For LiCuS (P6_3/mmc), the biaxial strain in the (0001) plane was varied to bring the volume per atom to 15.153 Å³, within 0.020 Å³. Each run was a PBE calculation in the unnamed code. For this question, the available settings were 0, +1, +2 and +3 %, and each run used one of these values.

A first run was made at +2 %. It gave 15.477 Å³. At this point the value was too high. From physics, stretching a crystal usually gives it more volume. Following this, 0 % was run next and gave 15.159 Å³. This result was close enough to the target of 15.153 Å³, and the search was stopped after two runs.